## On the biaxial strain in its plane required for a given band gap of WS2 (single layer)

The question considered here is which biaxial strain in its plane gives WS2 (single layer) a band gap of 1.378 eV, to within 0.030 eV. It is answered with PBE calculations carried out in Quantum ESPRESSO. The set of settings at which calculations were possible is limited to 0, +1, +2 and +3 %.

A first run is made at 0 %, giving 1.817 eV.

A value that is too high at an extreme setting leaves only one direction open. Accordingly, +1 % was examined next, and it gave 1.609 eV.

A straight line through the preceding two runs meets the target at approximately +2.1 %. Since +2 % is the nearest setting available, the calculation is made there, giving 1.365 eV.

This lies within the tolerance around the target of 1.378 eV, and the search ends after three runs.